The aim is to find the pressure for which SrZn2Sb2 (P-3m1) has a change in volume per atom of −6.98 %, to within 0.40 %. Calculations with PBEsol, carried out in GPAW, serve this purpose. Results can be obtained at 2, 4, 6 and 8 GPa, and at no other settings.

An initial calculation at 8 GPa yields −11.83 %.

The search began at the edge of the range of settings, where the computed value proved too low. All remaining candidates lie on a single side, and among them 6 GPa is examined next, with a result of −9.51 %.

A straight line through the last two runs reaches the target at about 3.8 GPa. The nearest available setting is 4 GPa, which gives −6.85 %.

The target is thereby reached within the tolerance, and the search closes after three runs.

The table that follows lists each run in the order in which it was made.

| pressure (GPa) | change in volume (%) |
|---|---|
| 8 | −11.83 |
| 6 | −9.51 |
| 4 | −6.85 |